Calculations with PBEsol in VASP are used to find out at which biaxial strain in the (001) plane the density of Zr2CoNiSi4 (Pm) equals 5.802 g/cm³, to within 0.008 g/cm³. The set of settings for which runs can be carried out is fixed to -0.75, 0, +0.75 and +1.5 %.

A first run is made at 0 %. It gives 5.859 g/cm³. The next setting follows from the fact that stretching a crystal usually lowers its density. Since the value so far is too high, the run is made at +1.5 %, and the result is 5.753 g/cm³. A linear estimate from the last two results places the target near +0.81 %. The next run is therefore at +0.75 %, the closest setting available, and it gives 5.806 g/cm³. This value matches 5.802 g/cm³ within the tolerance, which ends the search.